A crystal with a shear modulus of 23 GPa, within a tolerance of 1 GPa, is sought among 15 crystals that contain antimony. Calculations are performed one crystal at a time, with MACE-MPA-0 in MACE 0.3.16. Earlier calculations provide the mean nearest-neighbour distance for every candidate, as shown below.

| candidate | mean nearest-neighbour distance (Å) |
|---|---|
| MnReSb8 (P1) | 2.642 |
| Al4SbAs2P (Pmm2) | 2.469 |
| MnCoSb4 (P2/m) | 2.566 |
| Li2ScSbS4 (C2/m) | 2.637 |
| PbBiSbO6 (P312) | 2.104 |
| GaAlSb2 (Ima2) | 2.684 |
| AlGa2In3Sb6 (Cm) | 2.743 |
| MgGeSbAs (Ama2) | 2.559 |
| Al4GaSb2As3 (R3m) | 2.517 |
| Ga3In2Sb5 (Imm2) | 2.718 |
| Al3Ga2InSb6 (Pm) | 2.694 |
| BiSb3Te4Se2 (Cm) | 2.916 |
| TaSbP4O10 (Pc) | 1.667 |
| AlAg6Sb (Pmm2) | 2.896 |
| Na4Mg4SbP3 (Cm) | 2.659 |

Among crystals that contain antimony, a larger mean nearest-neighbour distance has mostly been found together with a lower shear modulus in earlier results, and the search is guided accordingly.

Al4SbAs2P was calculated first and yielded 34 GPa. To bring the value down, the search moved to a larger mean nearest-neighbour distance: AlAg6Sb, with 2.896 Å, gave 18 GPa. A linear estimate from the last two points places the target near a mean nearest-neighbour distance of 2.763 Å. The closest remaining candidate is AlGa2In3Sb6, at 2.743 Å, which yielded 21 GPa. A straight line through the last two results put the target at a mean nearest-neighbour distance of about 2.641 Å. Of the remaining candidates, MnReSb8 came nearest (2.642 Å) and gave 28 GPa. Joining the last two results by a straight line, the target corresponds to a mean nearest-neighbour distance of approximately 2.714 Å. The calculation for Ga3In2Sb5, the nearest remaining candidate at 2.718 Å, gave 22 GPa. The target of 23 GPa is thereby met within the tolerance, and this crystal is identified as the one sought.